**Selecting one of the crystals that contain nitrogen by its mean nearest-neighbour distance**

Calculations with r2SCAN+rVV10 in the unnamed plane-wave code were made one candidate at a time to find which of 16 crystals that contain nitrogen had a mean nearest-neighbour distance of 1.749 Å, with a tolerance of 0.040 Å. The mean atomic mass of each candidate was already known and is listed in the following table.

```
candidate,structure,mean atomic mass (u)
Al4B4AsN7,Pm,20
ZnGeN2,P-6m2,42
LaY4N5,R-3m,56
B4PN3,P3m1,15
Al2PN,P-3m1,25
Ga5InN6,P3m1,46
SrCaNCl,R3m,44
K2HN,R3m,23
MgSiN2,P-6m2,20
Al2Ga3InN6,P31m,38
Si3N4,I-43d,20
ZrMo3N4,P-6m2,54
HfNbV2N4,P3m1,54
Mo2N,P-31m,69
B3PN2,Cmcm,15
InB5PN5,P3m1,22
```

Among crystals that contain nitrogen, a higher mean atomic mass had mostly gone with a larger mean nearest-neighbour distance in earlier results. The choice of candidates followed this trend. A first calculation, for ZrMo3N4, gave a mean nearest-neighbour distance of 2.187 Å. Since the result was too high, the search moved to Al2PN, a crystal with a lower mean atomic mass of 25 u. Its value was 2.198 Å. Contrary to the rule of thumb, Al2PN gave a value further from the target. The mean atomic mass was thus not the only factor, and the search continued. As the value was above the target, B4PN3 was calculated next, having a lower mean atomic mass, 15 u. It gave 1.577 Å. Since the result was too low, the search moved to K2HN, a crystal with a higher mean atomic mass of 23 u. Its value was 1.782 Å. This result met the target of 1.749 Å within the tolerance, so the crystal sought had been identified after four runs.